Target effective electron mass: 0.333 mₑ, within 0.010 mₑ. Candidates: 14 crystals of two elements. Calculated one by one, PBE+D3(BJ), CP2K. Each candidate already has a calculated minimum direct gap. The values are below.

```
candidate            minimum direct gap (eV)
BaO (P4/nmm)                            3.04
InP (zinc blende)                       0.55
SiO2 (P6_3/mmc)                         6.72
ZnO (rock salt)                         2.11
BP (R-3m)                               2.48
GaN (wurtzite)                          1.75
GaAs (zinc blende)                      0.32
K3Sb (P6_3/mmc)                         0.51
Sb2O3 (P-3m1)                           0.71
Rb2S (antifluorite)                     2.46
Ga2O3 (Ia-3)                            2.33
Na3Sb (P6_3/mmc)                        0.39
B2Te5 (I4/m)                            1.11
P2S3 (Pnma)                             0.83
```

We pick using a trend seen before in crystals of two elements. Those with a larger minimum direct gap mostly have a larger effective electron mass. The trend is not assumed beyond crystals of two elements.

Started with Sb2O3. Got 0.220 mₑ.

Under target, so larger minimum direct gap next. Candidate GaN, minimum direct gap 1.75 eV. Result: 0.159 mₑ.

GaN breaks the trend. Cannot rely on minimum direct gap alone. Search goes on. Under target, so larger minimum direct gap next. Candidate BaO, minimum direct gap 3.04 eV. Result: 0.376 mₑ.

From the last two results, a straight line points to a minimum direct gap of about 2.78 eV. Ran BP (2.48 eV): 0.351 mₑ.

Linear estimate for minimum direct gap: 2.08 eV. ZnO is closest among those left, with 2.11 eV. Value 0.177 mₑ.

Too low a result points to a larger minimum direct gap, and Rb2S, at 2.46 eV, is calculated next, yielding 0.340 mₑ.

This is the one. We stop here.